HfAl2 (P6_3/mmc): adjusting the biaxial strain in the (0001) plane to set the mean nearest-neighbour distance

The question is at which biaxial strain in the (0001) plane the mean nearest-neighbour distance of HfAl2 (P6_3/mmc) reaches 2.705 Å, within 0.003 Å. I answered it with PBEsol calculations in GPAW 26.7.0. We can run the calculations at -1.6, -0.8, 0, +0.8 and +1.6 % and at no other setting.

The first run is at 0 % and gives 2.735 Å. So far the value is too high. The next setting follows from the fact that stretching a crystal usually moves its atoms apart, which points to -1.6 %. Its result is 2.704 Å. That result is within the tolerance of the target, which ends the search. Interpolated, the exact target of 2.705 Å corresponds to about -1.548 %.